Minimum optical phonon frequency of SiO2 (P3_221) as a function of biaxial strain in the (0001) plane

The question is which biaxial strain in the (0001) plane brings the minimum optical phonon frequency of SiO2 (P3_221) to 123.63 cm⁻¹, within 0.70 cm⁻¹. It is answered by PBEsol calculations carried out with VASP 6.6.1. Runs are available at -2.4, -1.2, 0, +1.2 and +2.4 % and at no intermediate or further settings.

A first run at +2.4 % results in 105.49 cm⁻¹. The first run used a setting at one end of the available range, and the result was too low. Only settings on one side are therefore left, and 0 % was run next. It gave 121.55 cm⁻¹. The last step did not go far enough, although the direction was correct. The run at -1.2 % gives 124.86 cm⁻¹. The target of 123.63 cm⁻¹ lies between the results for -1.2 % and 0 %, which are neighbouring settings, but neither result is within the tolerance. The closest is -1.2 %, with 124.86 cm⁻¹. A straight line between the two results reaches the target at about -0.8 %.